The aim is to find the pressure at which Ti2Al3Co (P4mm) has a mean nearest-neighbour distance of 2.5802 Å, to within 0.0020 Å. Calculations were carried out with WC in SIESTA. Calculations are available only at 0, 2.5, 5 and 7.5 GPa.

A first calculation at 0 GPa gives a value of 2.6147 Å.

The result up to this point is too high. Given that pressure usually brings the atoms closer together, the setting 2.5 GPa is taken next, and it gives 2.5966 Å.

Fitting a straight line to the two most recent points suggests about 4.8 GPa. The closest setting that can be used is 5 GPa, where the result is 2.5815 Å.

The result is within the tolerance, so no further runs are needed. The search required three runs in total.